The pressure at which the lattice parameter a of V2CuAuSe4 (P-6m2) comes to 3.247 Å, within 0.010 Å, is sought. Calculations were performed with PBE in VASP. No settings other than 0, 5, 10 and 15 GPa were considered in the calculations.

At 0 GPa, the first run yields 3.361 Å.

The next run used 5 GPa, which gave 3.253 Å. This setting was chosen on the side indicated by physics, since pressure usually shortens the lattice parameters and the preceding value was too high. The deviation from the target is within the tolerance. The search was therefore closed.